### Search among crystals of three elements for a target density

To identify a crystal with a density of 6.72 g/cm³ (tolerance 0.40 g/cm³) among 13 crystals of three elements, candidates were calculated sequentially with LDA in VASP.

For all candidates the mean atomic mass is available in advance:

```
candidate              mean atomic mass (u)
ZrPtSi2 (Pmn2_1)                       85.6
Zn5Te4S (R3m)                          86.9
HfPtSi (half-Heusler)                 133.9
TiNiSi2 (P4/mmm)                       40.7
B4SbN3 (P-6m2)                         25.9
NbCo6Mo (P4/mmm)                       67.8
Ga2CO (P-6m2)                          41.9
HgPtPb (Imma)                         201.0
Mg7ZnO8 (Cmmm)                         22.7
Fe2SiO4 (Fmm2)                         29.1
Ti3Si5C8 (P-4)                         23.8
Ca2AsI (R-3m)                          70.5
InFeO3 (P6_3/mmc)                      43.7
```

Earlier results show that densities of crystals of three elements mostly rise with their mean atomic masses. The choice of candidates follows this.

1. First run: NbCo6Mo, with a density of 10.20 g/cm³.
2. Above target. Next is Mg7ZnO8, with a lower mean atomic mass (22.7 u). Result: 4.16 g/cm³.
3. Fitting a straight line to the last two points, the target corresponds to a mean atomic mass near 41.8 u. Ga2CO, at 41.9 u, is the nearest candidate left and yields 6.15 g/cm³.
4. The linear estimate is a mean atomic mass of about 47.4 u. Among the candidates not yet calculated, InFeO3 is closest with 43.7 u. It gives 6.71 g/cm³.

Result: InFeO3, with 6.71 g/cm³. The target of 6.72 g/cm³ is met after four runs.